**Adjusting biaxial strain in the (100) plane to reach a target band gap for VInP2Cl2 (Pm)**

rev-vdW-DF2 calculations in VASP are used to find the biaxial strain in the (100) plane at which VInP2Cl2 (Pm) has a band gap of 0.26 eV, to within 0.01 eV. Only the settings -1, -0.5, 0, +0.5 and +1 % are open for runs.

The first run, at 0 %, gives 0.20 eV.

Too low. One run does not show which way to go, so a second run is made at +1 %: 0.26 eV.

That lies close enough to the target of 0.26 eV, and the search stops here after two runs.